**A target surface energy among films that contain magnesium**

We searched 13 films that contain magnesium for a surface energy of 3.2 J/m² within 0.1 J/m², calculating one candidate at a time with SevenNet-l3i5+D3(BJ) in SevenNet. Below are the mean nearest-neighbour distances of the candidates, as found in earlier calculations.

| candidate | crystal structure | film | mean nearest-neighbour distance (Å) |
|---|---|---|---|
| Mg2ZnHgSe4(010) | Cm | 4.2 Å | 2.475 |
| MgTe(110) | zinc blende | 20.7 Å | 2.752 |
| MgTiO3(001) | C2/m | 6.4 Å | 1.914 |
| MgZn3O4(010) | Cm | 8.1 Å | 1.940 |
| MgZn2O3(010) | Imm2 | 9.8 Å | 1.939 |
| Mg2SeS(11-20) | R3m | 8.3 Å | 2.424 |
| Mg4ZnO5(100) | C2/m | 4.3 Å | 1.889 |
| MgZnCdO3(100) | P2_1/m | 5.5 Å | 2.028 |
| Mg5TeS4(100) | I-4m2 | 6.2 Å | 2.430 |
| MgZnSe2(11-20) | R3m | 8.2 Å | 2.450 |
| Na2MgPb(10-10) | P6_3/mmc | 13.4 Å | 3.069 |
| MgPbO2(100) | P4/nmm | 8.0 Å | 2.085 |
| MgHfTiO5(001) | C2/m | 10.1 Å | 1.923 |

Earlier results show that, for films that contain magnesium, the surface energy is mostly lower when the mean nearest-neighbour distance is larger. This guides which candidate comes next. First up is MgZnCdO3(100): 1.9 J/m². Too low. Next is Mg4ZnO5(100), with the smaller mean nearest-neighbour distance of 1.889 Å, giving 3.3 J/m². That matches 3.2 J/m² within tolerance, and this crystal is the one looked for, found after two runs.